### Finding a crystal with a target formation energy among crystals of space group Cm

We searched 11 crystals of space group Cm for one with a formation energy of −0.364 eV/atom, to within 0.040 eV/atom. Candidates were calculated one after the other with SevenNet-l3i5+D3(BJ) in SevenNet. The mean atomic mass of every candidate is known in advance and is listed below.

```
candidate      mean atomic mass (u)
MgZn3Se4                      67.04
MgZn3Te4                      91.36
Ga3InSbAs3                    83.81
AlGa2InSbAs3                  78.47
ZnCd2Sn3O6                    61.86
Bi2Sb2TeSe3S2                109.01
AlGaIn2O6                     42.23
Mg2Zn6TeSeS6                  52.49
W3MoSe2S6                     83.15
AlGa2InSb4                    96.04
In6Se5S                       92.99
```

For crystals of space group Cm, earlier results indicate that the formation energy is mostly higher where the mean atomic mass is higher. The choice of candidates follows this trend.

1. The first candidate is W3MoSe2S6, whose formation energy comes out as −0.883 eV/atom.
2. This is below the target, so we turned to Bi2Sb2TeSe3S2, whose mean atomic mass of 109.01 u is higher. Its result is −0.346 eV/atom.

With −0.346 eV/atom, the result for Bi2Sb2TeSe3S2 is within the tolerance, and the search ends after two runs.